At what strain along [11-20] under uniaxial stress does the volume per atom of Sb2Te2Se (R-3m) come to 29.95 Å³, within 0.02 Å³? I answered this with PBE+D3(BJ) calculations in VASP 6.6.1. It should be said that runs could only be carried out at -1.5, 0, +1.5 and +3 %, and no intermediate settings were considered.

At +1.5 %, the first calculation gives 29.82 Å³. It is known that stretching a crystal usually gives it more volume. As the result up to this point was too low, this pointed towards +3 %, which gave 29.96 Å³. Since this is within the tolerance, the search stopped at this point, having taken two runs.